A series of PBE calculations in the unnamed plane-wave code was undertaken to establish the strain along [100] under uniaxial stress at which the volume per atom of Na2CaIN (P4/mmm) lies within 0.05 Å³ of 22.99 Å³. The available settings are limited to -3, -1.5, 0, +1.5 and +3 %, and calculations at intermediate values are not possible.

The initial run was made at 0 % and produced 23.33 Å³. The value obtained so far is too high. Since stretching a crystal usually gives it more volume, the next run was made at -1.5 %, which gives 23.11 Å³. A straight line through the last two runs reaches the target at about -2.3 %. The nearest available setting is -3 %, which gave 22.88 Å³. Although the target of 22.99 Å³ lies between the results of the neighbouring settings -3 % and -1.5 %, neither result is within the tolerance, and the search concludes here. The closest is -3 %, with 22.88 Å³. A linear estimate between the two results puts the target near -2.3 %.